Which of 9 films with (100) faces has an ionisation energy of 5.90 eV, within 0.06 eV? The ionisation energy is calculated with PBEsol in GPAW for one candidate at a time. Listed below is the band gap of each candidate, taken from earlier calculations.

| candidate | crystal structure | film | band gap (eV) |
|---|---|---|---|
| TiAg4S4(100) | I-42m | 5.9 Å | 1.3 |
| MgCu2O3(100) | Pmmn | 8.0 Å | 0.2 |
| CdCu2GeSe4(100) | I-42m | 5.7 Å | 0.8 |
| Bi2Se2O(100) | P4/nmm | 4.0 Å | 1.0 |
| SiO2(100) | I4_1/amd | 3.5 Å | 5.0 |
| Sr2HfSnO6(100) | I4/m | 8.5 Å | 2.5 |
| Hf4P4C(100) | I4/mmm | 4.5 Å | 0.6 |
| In3Sb2As(100) | I-4m2 | 4.5 Å | 0.9 |
| GaIn2SbAs2(100) | Imm2 | 8.6 Å | 0.9 |

Since earlier results for films with (100) faces show a larger band gap mostly going with a higher ionisation energy, the candidates are chosen accordingly.

First comes Hf4P4C(100), with an ionisation energy of 4.39 eV.

The value falls short, so the choice falls on a larger band gap: Sr2HfSnO6(100) (2.5 eV) yields 6.04 eV.

Too high a result calls for a smaller band gap, and TiAg4S4(100), with 1.3 eV, gives 5.86 eV.

Since this is within the tolerance of the target value, this crystal is the one that was looked for, found after three runs.